**Finding a crystal of chosen mean nearest-neighbour distance among crystals that contain platinum**

One candidate at a time, the mean nearest-neighbour distance of 11 crystals that contain platinum is calculated with PBEsol in GPAW until one comes to 2.254 Å within 0.020 Å.

Known values of mean atomic mass for all candidates are as follows.

| candidate | mean atomic mass (u) |
|---|---|
| PtGe2 (P6/mmm) | 113 |
| PtSn2 (fluorite) | 144 |
| YPtSn2 (P4/mmm) | 130 |
| Ba2CdPtC6 (Fm-3m) | 65 |
| SrPt5 (P6/mmm) | 177 |
| PtW2Ge5 (P4/mmm) | 116 |
| Pt2P (antifluorite) | 140 |
| TiAlPtRu (P4mm) | 93 |
| AuPt (P4/mmm) | 196 |
| Rb2PtF6 (Fm-3m) | 53 |
| Al2InPt (P-3m1) | 91 |

The choice is guided by earlier results for crystals that contain platinum: where the mean atomic mass is higher, the mean nearest-neighbour distance is mostly larger too.

A first calculation, for PtGe2, gives 2.679 Å.

That is too high. The next candidate has a lower mean atomic mass: Rb2PtF6 (53 u), which gives 2.185 Å.

By a linear estimate, the target corresponds to a mean atomic mass of about 61 u. Of the remaining candidates, Ba2CdPtC6 is closest at 65 u. Its result is 2.262 Å.

The search ends with Ba2CdPtC6: 2.262 Å, within tolerance, after three runs.